Goal: find the pressure that brings the mean nearest-neighbour distance of AlGa3O6 (Cm) to 1.841 Å within 0.001 Å, using GFN1-xTB calculations in tblite 0.8.0. The settings open to me are 0, 2, 4 and 8 GPa. Nothing in between can be run.

A first calculation at 0 GPa yields 1.868 Å. Status: the value is too high. From physics, pressure usually brings the atoms closer together. I therefore ran 2 GPa next, which returned 1.860 Å. From the last two runs, a linear estimate points to about 6.8 GPa, so I chose 8 GPa as the nearest available setting. It gives 1.841 Å. That meets the target within tolerance. I ended the search after three runs.